**Strain along [0001] under uniaxial stress required for a target transverse strain in Hf3Nb3Al2C4 (P-3m1)**

Hf3Nb3Al2C4 (P-3m1): the strain along [0001] under uniaxial stress is sought at which the transverse strain equals -0.352 % within 0.040 %. Runs use PET-MAD-S 1.6 in UPET 0.3.1. Runs are available only at -1.5, -0.75, +0.75 and +1.5 %.

At +0.75 % the result is -0.182 %.

The result so far is too high, and a crystal that is stretched in one direction usually shrinks across it. This points to +1.5 %, which gives -0.348 %.

The result lies within tolerance. Total: two runs.